### Matching a wanted density of states near the Fermi level within films that contain molybdenum

The density of states near the Fermi level of 13 films that contain molybdenum is to be calculated with r2SCAN in the unnamed code, one candidate at a time, until one meets 0.90 states/eV per atom within 0.02 states/eV per atom.

The mean nearest-neighbour distance of each candidate is known from earlier calculations and is listed in the following table.

```
candidate       crystal structure    film  mean nearest-neighbour distance (Å)
MoGeO2(11-20)                R-3m   5.6 Å                               2.0260
WMoN2(10-10)                P-3m1   7.3 Å                               2.0944
NbMo(010)                    Cmmm   6.9 Å                               2.7292
MoB2(11-20)                P6/mmm   6.0 Å                               1.9297
Ta3WMo2(010)                 Amm2   8.0 Å                               2.5944
W2MoSi5Ge(010)                 Cm   9.1 Å                               2.5264
TaMo3N4(10-10)              P-3m1   4.9 Å                               2.0762
WMoSi3Ge(010)                Amm2   9.1 Å                               2.5306
Ru3Mo(0001)              P6_3/mmc  10.7 Å                               2.5881
TaV2MoC4(010)                C2/m   4.5 Å                               2.0532
ZrMoN2(11-20)               P-6m2   7.4 Å                               2.1048
WMo5(100)                    P2/m  10.8 Å                               2.5874
MoAs2(010)                   C2/m   8.2 Å                               2.5435
```

The choice of candidates was guided by earlier results for films that contain molybdenum, in which a larger mean nearest-neighbour distance mostly came with a higher density of states near the Fermi level.

1. For the first candidate, MoB2(11-20), the calculation gives 0.51 states/eV per atom.
2. With the result too low, the search moves to W2MoSi5Ge(010), whose mean nearest-neighbour distance of 2.5264 Å is larger, and obtains 0.47 states/eV per atom.
3. The result for W2MoSi5Ge(010) moved away from the target, against the rule of thumb, so the mean nearest-neighbour distance is not all that counts. The search continues. Since the result lies below the target, we turn to a crystal with a larger mean nearest-neighbour distance, namely NbMo(010) (2.7292 Å), which yields 1.00 states/eV per atom.
4. To bring the result down, we choose a crystal with a smaller mean nearest-neighbour distance, Ta3WMo2(010) at 2.5944 Å, which gives 0.94 states/eV per atom.
5. The straight line through the last two points reaches the target at a mean nearest-neighbour distance near 2.5045 Å, and WMoSi3Ge(010), whose mean nearest-neighbour distance of 2.5306 Å is closest among those left, yields 0.41 states/eV per atom.
6. A linear estimate from the last two results places the target near a mean nearest-neighbour distance of 2.5896 Å, so we take Ru3Mo(0001), the closest remaining candidate at 2.5881 Å, which yields 0.89 states/eV per atom.

Since this result lies within the tolerance, the crystal is the one sought, and no further candidates were needed.